The search looks among 16 crystals that contain aluminium for one with a shear modulus of 24.81 GPa, within 3.00 GPa. Each candidate is calculated in turn with SevenNet-0 in SevenNet.

For each candidate, the formation energy was calculated earlier. These values appear below.

```
candidate            formation energy (eV/atom)
MgAl2Ga2CdO8 (Imm2)                      -2.312
Al4BSb3As2 (Cm)                          -0.120
Lu2AlGaO6 (Cm)                           -2.954
Al4Cd (R-3m)                              0.051
GaAlAs2 (R3m)                            -0.429
Ti3Al2Ga (C2/m)                          -0.487
Al4AgPtRu2 (R-3m)                        -0.616
Al4As3P (P3m1)                           -0.525
Mn3Al6NiCu2 (P2/m)                       -0.323
Al3Ga4InN8 (Cm)                          -0.765
NbAlMoC (P-6m2)                          -0.395
TiAlO3 (R32)                             -2.924
ZrMnAlCo (F-43m)                         -0.398
AlGa4P2N3 (Cm)                           -0.288
VAlBi (P3_112)                            0.261
Al3GaH12 (R-3m)                          -0.004
```

Earlier results for crystals that contain aluminium suggest a rule. A higher formation energy mostly comes with a lower shear modulus. Candidates were chosen with this in mind. The search starts with Mn3Al6NiCu2. The result is 41.90 GPa. This lies above the target. A higher formation energy is needed. Al4Cd has 0.051 eV/atom and gives 12.34 GPa. A straight line through the last two results puts the target at a formation energy of about -0.107 eV/atom. Of the remaining candidates, Al4BSb3As2 comes nearest, with -0.120 eV/atom. It gives 23.20 GPa. The crystal meets the condition. The search took three runs.